**Searching crystals that contain indium for a given minimum direct gap**

We want to find, among 8 crystals that contain indium, one with a minimum direct gap of 1.148 eV (within 0.050 eV). Each candidate is calculated in turn using revPBE+D3(BJ) in Quantum ESPRESSO. The atomic positions and cell shapes were taken from a prior PBE relaxation.

The mean atomic mass is already known for every candidate, as listed below.

| candidate | structure | mean atomic mass (u) |
|---|---|---|
| CaIn2Si2O8 | P-3c1 | 34.9 |
| AlInCdO4 | R3m | 45.5 |
| GaInP2 | P-4m2 | 61.6 |
| Al3InP4 | Amm2 | 40.0 |
| LiInTe2 | I-42d | 94.2 |
| In2O3 | R-3c | 55.5 |
| AlGa2In2N5 | C222_1 | 46.6 |
| AlInO3 | R-3c | 38.0 |

For crystals that contain indium, earlier results show that those with a higher mean atomic mass mostly have a smaller minimum direct gap. That helps decide which candidate to try next.

The first candidate, Al3InP4, gives 1.588 eV.

That is too high, so the next candidate should have a higher mean atomic mass: In2O3, with 55.5 u. It gives 1.149 eV.

With this result the crystal counts as a match for 1.148 eV, and no further candidates need to be checked.